# Finding the biaxial strain in the (0001) plane that gives Mo2Se3S (P3m1) a chosen density

Calculations in SIESTA with LDA are used here. They should find the biaxial strain in the (0001) plane at which Mo2Se3S (P3m1) reaches a density of 6.87 g/cm³, within 0.02 g/cm³. Each run must use one of the listed settings. These are -1, 0, +1 and +2 %.

The first run, at 0 %, gives 6.77 g/cm³.

We know that stretching a crystal usually lowers its density. The current value is too low. This points to -1 % as the next setting. The result is 6.88 g/cm³.

Close enough. The target of 6.87 g/cm³ is reached, and the search ends after two runs.

An interpolation between runs suggests exactly 6.87 g/cm³ at roughly -0.91 %.